## The formation energy of crystals of space group Cm: a search for a target value

The question is this. Which of 8 crystals of space group Cm has a formation energy of -1.14 eV/atom, within 0.02 eV/atom? The formation energy is calculated for one candidate at a time, with r2SCAN+rVV10 in VASP. The mean nearest-neighbour distance of each candidate is known from earlier calculations. The values are listed below.

```
candidate,mean nearest-neighbour distance (Å)
VMo3Te4Se4,2.58
Sn8TeO7,2.17
W2Te3S,2.56
Mo4Te7Se,2.68
Sn8TeS7,2.65
Sn8TeSe7,2.77
TaNbPdSe6,2.53
Tl3AsSeS2,2.60
```

Earlier results for crystals of space group Cm show a pattern. Those with a larger mean nearest-neighbour distance mostly have a higher formation energy. This guides the choice of candidates. The first candidate is TaNbPdSe6. Its formation energy comes out as -0.80 eV/atom. Too high. We move to a smaller mean nearest-neighbour distance and select Sn8TeO7, with 2.17 Å. There the value is -1.15 eV/atom. The result matches the target of -1.14 eV/atom. This crystal is the one sought.